The aim is to find the pressure at which the lattice parameter a of Mg2SiO4 (Pnma) reaches 10.018 Å, within 0.010 Å. This is determined with rigid-ion Morse calculations in LAMMPS. Runs are available at 0, 2.5, 5 and 7.5 GPa and at no intermediate or further settings.

A first run at 0 GPa results in 10.189 Å.

Because pressure usually shortens the lattice parameters, a value that is too high indicates which side to search. The next setting was 5 GPa, and the result was 10.015 Å. This is within the tolerance, so the search ends after two runs.